Which biaxial strain in the (001) plane gives GaCuSe2 (I-42d) a minimum direct gap of 0.509 eV, within 0.008 eV? Runs with r2SCAN in GPAW are carried out until this is settled. Calculations can be carried out only at the following settings: -1.2, 0, +1.2 and +2.4 %.

At 0 %, the calculation yields 0.565 eV.

The value is above the target, and one run alone does not indicate the direction of change. A second run at +1.2 % gives 0.511 eV. The result falls within the tolerance, and the search stops after two runs.